## Search over thickness of a hydrogen-capped film with (110) faces for a chosen band gap of SiC (zinc blende)

The band gap of SiC (zinc blende) was to be brought to 1.806 eV, within 0.040 eV, by choosing the thickness of a hydrogen-capped film with (110) faces. Each run used PBE in Quantum ESPRESSO 7.5. Runs were possible only at 6.2, 9.2, 12.3 and 15.4 Å.

The first run, at 15.4 Å, gave 1.691 eV.

An initial value below the target, obtained at the limit of the range, left settings on only one side to try. Next was 9.2 Å: 2.032 eV.

Since the results at 9.2 Å and 15.4 Å bracketed the target, 12.3 Å was tried next and gave 1.827 eV.

The tolerance was met at this point, and the search for 1.806 eV was complete.